The aim is to find the pressure that gives MoSnS4 (Cmmm) a lattice parameter c of 3.860 Å, within 0.001 Å. This is worked out with a series of calculations using PBEsol in VASP. Runs are possible at 0, 1, 2 and 3 GPa, and at no other settings.

The search opens at 0 GPa, with a result of 3.878 Å. The value so far is too high. Since pressure usually shortens the lattice parameters, the next setting to try is 1 GPa, which gives 3.872 Å. The last two runs, joined by a straight line, reach the target at roughly 3.0 GPa. So the next run is at 3 GPa, the nearest setting available, giving 3.860 Å. That is within the tolerance, so the search ends here after three runs.